**The biaxial strain in its plane needed for a given minimum direct gap of Si2AsP (single layer)**

This section finds the biaxial strain in its plane at which the minimum direct gap of Si2AsP (single layer) comes to 2.978 eV, within 0.002 eV, using calculations with GLLB-SC in GPAW. The geometries come from an earlier relaxation with PBE. Calculations are available only at -2, -1, 0, +1 and +2 %.

Starting at 0 %, the result is 2.963 eV.

This is below the target. One run does not show which way to go, so a second run is made at +2 %. It gives 2.881 eV.

The last step went the wrong way, so the next run is at −1 %, on the other side. It gives 2.972 eV.

That moved toward the target without reaching it. The next run goes further, to −2 %, and gives 2.977 eV.

With 2.977 eV at −2 %, the target is met. The search needed four runs.

For reference, the runs are summarized below in the order in which they were performed.

| strain (%) | minimum direct gap (eV) |
|---|---|
| 0 | 2.963 |
| 2 | 2.881 |
| −1 | 2.972 |
| −2 | 2.977 |